Screening crystals that contain nickel for a target mean nearest-neighbour distance

This search identifies, among 11 crystals that contain nickel, a crystal whose mean nearest-neighbour distance equals 2.567 Å within 0.010 Å, calculating one candidate at a time (PBEsol, Quantum ESPRESSO).

The mean atomic mass, already known, is listed for each candidate:

```
candidate	structure	mean atomic mass (u)
Fe2NiPt	P4/mmm	91.37
NiCuSe2	P3m1	70.05
NiPt	CsCl type	126.89
Ni2BrN	P-6m2	52.82
CoNi3Si4	Pmc2_1	43.42
NiAuSn2	P-31m	123.27
Al3NiIrRu	P4mm	72.15
TaNi6SiGe	P-6	70.42
Mn2CoNi	P2/m	56.88
NiSiC	half-Heusler	32.93
NiPtSiGe	Pmc2_1	88.62
```

Among crystals that contain nickel, a higher mean atomic mass has mostly gone with a larger mean nearest-neighbour distance in earlier results, and this guides the search.

For NiAuSn2, the first candidate, the mean nearest-neighbour distance is 2.647 Å.

The result exceeds the target. Next is Fe2NiPt, with a lower mean atomic mass of 91.37 u, which yields 2.571 Å.

This is the crystal sought, found after two runs.